Which of 10 crystals of space group C2/m has a band gap of 2.90 eV, within 0.10 eV? We calculate the band gap one candidate at a time with LDA in GPAW. We take the crystal structures from an earlier relaxation with PBEsol. The table below lists the known mean atomic mass of each candidate.

```json
[
  {"candidate": "Co2CuRu", "mean atomic mass (u)": 70.6},
  {"candidate": "Al2O3", "mean atomic mass (u)": 20.4},
  {"candidate": "Co3Pt2", "mean atomic mass (u)": 113.4},
  {"candidate": "Pb2TeS", "mean atomic mass (u)": 143.5},
  {"candidate": "Mn2SeS", "mean atomic mass (u)": 55.2},
  {"candidate": "ScGaCu2O4", "mean atomic mass (u)": 38.2},
  {"candidate": "V2CdO6", "mean atomic mass (u)": 34.5},
  {"candidate": "Co2PdPt", "mean atomic mass (u)": 104.8},
  {"candidate": "Zn3CdF8", "mean atomic mass (u)": 38.4},
  {"candidate": "CrWB8", "mean atomic mass (u)": 32.2}
]
```

Among crystals of space group C2/m, a higher mean atomic mass mostly goes with a smaller band gap, according to earlier results. This guides our choice of candidates. The search begins with Al2O3 and obtains 4.57 eV. That is too high, so we take a crystal with a higher mean atomic mass: Co2CuRu, with 70.6 u. It gives 0.00 eV. Fitting a straight line to the last two results places the target at a mean atomic mass of about 38.7 u. Zn3CdF8, at 38.4 u, is the closest of those left, and its result is 2.90 eV. This meets the target 2.90 eV, so this crystal is the one we look for. The search ends after three runs.